# Al6CuAg (P4/mmm): volume per atom controlled by biaxial strain in the (001) plane

Which biaxial strain in the (001) plane gives Al6CuAg (P4/mmm) a volume per atom of 16.33 Å³, to within 0.01 Å³? EAM runs in LAMMPS settle this. Runs are possible only at the following settings: -0.8, 0, +0.8 and +1.6 %.

First run: 0 %, giving 16.13 Å³. The result so far is too low. As stretching a crystal usually gives it more volume, the search moves to +1.6 %, which yields 16.33 Å³. The target 16.33 Å³ is met within the tolerance, and the search ends.